Finding the share of Ru replaced by Al that gives RuSi (P2_13) a chosen lattice parameter a

For RuSi (P2_13), the lattice parameter a is to be brought to 4.690 Å within 0.001 Å by choosing the share of Ru replaced by Al. Runs use PBEsol in VASP. No setting other than 0, 6.25, 12.5 and 25 % can be run.

The search begins at 6.25 %, which gives 4.693 Å. That is too high, and one run does not show which way to go. A second run at 0 % gives 4.690 Å. The result is within the tolerance. The search is complete after two runs.